A search among crystals of space group P4/mmm for a specified transverse speed of sound

Among 10 crystals of space group P4/mmm, a crystal with a transverse speed of sound of 4.0 km/s, within 0.1 km/s, is sought. The candidates are calculated individually with MACE-MPA-0 in MACE. The table below lists the mean nearest-neighbour distance of each candidate, taken from previous calculations.

| candidate | mean nearest-neighbour distance (Å) |
|---|---|
| ZrHf5N6 | 2.26 |
| FeNiAu2 | 2.74 |
| KHf2BiO6 | 2.22 |
| Ba2HfTiO6 | 2.20 |
| ReWO6 | 1.90 |
| HfNbO4 | 2.19 |
| MgCdO2 | 2.29 |
| Li5ZrAs2N | 2.27 |
| TaAlC2 | 2.20 |
| LuAl2BiO6 | 2.01 |

Earlier results for crystals of space group P4/mmm show that those with a larger mean nearest-neighbour distance mostly have a lower transverse speed of sound. This relation guides the choice of the next candidate.

For the first candidate, TaAlC2, the transverse speed of sound comes out as 3.6 km/s. Since the value falls short of the target, the next candidate has a smaller mean nearest-neighbour distance. This is LuAl2BiO6 (2.01 Å), which yields 3.7 km/s. The last value being too low, ReWO6 follows, with a smaller mean nearest-neighbour distance of 1.90 Å. It returns 4.1 km/s. This is the crystal that was sought, and the search ends here.